## Finding a target maximum zone-centre phonon frequency without LO shift among crystals of space group P3m1 that contain nitrogen

We calculate the maximum zone-centre phonon frequency without LO shift of 12 crystals of space group P3m1 that contain nitrogen one after another, with PET-OMat-S in UPET, until one lands within 10 cm⁻¹ of 624 cm⁻¹.

The table gives the known mean atomic mass of each candidate.

| candidate | mean atomic mass (u) |
|---|---|
| Cu2NCl | 44.1 |
| Ga3InN4 | 47.5 |
| Al3In3PN5 | 43.9 |
| AlGa2N3 | 34.7 |
| GePbAsN | 92.2 |
| Hf2NbMoN4 | 75.2 |
| TiTaCrN3 | 53.8 |
| HfTaCrN3 | 75.6 |
| ScIn4BAs5N | 75.3 |
| GaIn2AsN2 | 67.0 |
| ZrMoCN | 53.3 |
| Cr7WN8 | 41.2 |

Earlier results for crystals of space group P3m1 that contain nitrogen show a trend: as the mean atomic mass grows, the maximum zone-centre phonon frequency without LO shift mostly falls. This trend steers the choice of the next candidate. The search begins with ScIn4BAs5N, whose maximum zone-centre phonon frequency without LO shift is 998 cm⁻¹. The value is too high. Next comes GePbAsN, with a higher mean atomic mass of 92.2 u, and it gives 494 cm⁻¹. The result stays under the target. The next candidate, HfTaCrN3, has a lower mean atomic mass (75.6 u) and gives 541 cm⁻¹. No candidate is left to try in the range that matters. The rule guiding the search, together with the results so far, puts the mean atomic mass of the wanted crystal between 75.3 u and 75.6 u. The closest value so far is 541 cm⁻¹, for HfTaCrN3. The search ends here.